A target Debye temperature among crystals that contain selenium

Using SevenNet at the SevenNet-l3i5 level, we looked for a crystal among 15 crystals that contain selenium whose Debye temperature is 254.91 K, within 6.00 K, one calculation at a time. Each candidate's mean atomic mass, already known, is given below.

```
candidate          mean atomic mass (u)
Sn3PbSeS3 (Immm)                  92.31
Ba5Se4O (I4/mmm)                 101.85
Cd4TeSe3 (P-43m)                 101.77
Al2CuSe4 (spinel)                 61.91
MgHg2SeS2 (P3m1)                  94.76
PbSe (rock salt)                 143.09
Mg2Zn2SeS3 (P3m1)                 44.32
Na3CaYSe4 (P-43m)                 57.09
Sr2PtSeO6 (C2/m)                  54.53
GaInCdSe4 (I-4)                   87.55
ZnHg5Te3Se3 (Cm)                 140.67
Gd8Se3SO8 (P-3m1)                 82.75
Mg3ZnSe4 (P4/mmm)                 56.77
Cu2GeSe3 (Cm)                     72.77
LiInSe2 (P-4m2)                   69.93
```

Earlier results for crystals that contain selenium suggest that the Debye temperature is mostly lower where the mean atomic mass is higher, and the search uses this as a guide. Starting with Ba5Se4O, we obtain 196.72 K. Below the target, hence a lower mean atomic mass: Cu2GeSe3, with 72.77 u, gives 199.93 K. The result is below the target, so we moved to Mg2Zn2SeS3, whose mean atomic mass is lower at 44.32 u. It gives 296.32 K. A straight line through the last two results puts the target at a mean atomic mass of about 56.54 u. Of those left, Mg3ZnSe4 comes nearest (56.77 u), and it gives 326.57 K. With Mg3ZnSe4 the result drifted away from the target, against expectation from the mean atomic mass. So the mean atomic mass is not all that counts, and we went on. To bring the value down, a candidate with a higher mean atomic mass is needed. LiInSe2, whose mean atomic mass is 69.93 u, gives 201.50 K. The last two results, taken on a straight line, point to a mean atomic mass near 64.31 u. Next is Al2CuSe4, closest at 61.91 u. It gives 251.28 K. So this is the one, and the search is complete after six runs.